Using PBE in VASP 6.6.1, I searched for the biaxial strain in the (001) plane at which CsCdCl3 (cubic perovskite) has a mean nearest-neighbour distance of 2.8288 Å, within 0.0040 Å. The available runs are at -3, -1.5, 0, +1.5 and +3 %, and computing at any other setting was not possible.

At 0 %, the first calculation comes out at 2.8842 Å.

So far the result is too high, and stretching a crystal usually moves its atoms apart. That points to -3 %, and running it gave 2.8261 Å.

That is within tolerance of the target, so the search stops here.

To hit 2.8288 Å exactly, interpolation between runs suggests about -2.86 %.